### Finding the strain along [001] under uniaxial stress that gives TaNbCo4 (F-43m) a target density

Which strain along [001] under uniaxial stress brings the density of TaNbCo4 (F-43m) to 11.263 g/cm³, within 0.005 g/cm³? PET-OMat-S calculations in UPET give the answer. We can run at -2.4, -1.6, -0.8 and 0 % only.

The search starts at 0 %, which gives 11.161 g/cm³. Stretching a crystal usually lowers its density. With the current value too low, the next setting is −1.6 %, which yields 11.230 g/cm³.

A straight line through the two latest runs hits the target at about −2.37 %. At −2.4 %, the nearest available setting, the result is 11.262 g/cm³. That is close enough to the target of 11.263 g/cm³, and the search stops after three runs.

For reference, here are all runs described above, in the order they were made:

```
strain (%)  density (g/cm³)
0                    11.161
−1.6                 11.230
−2.4                 11.262
```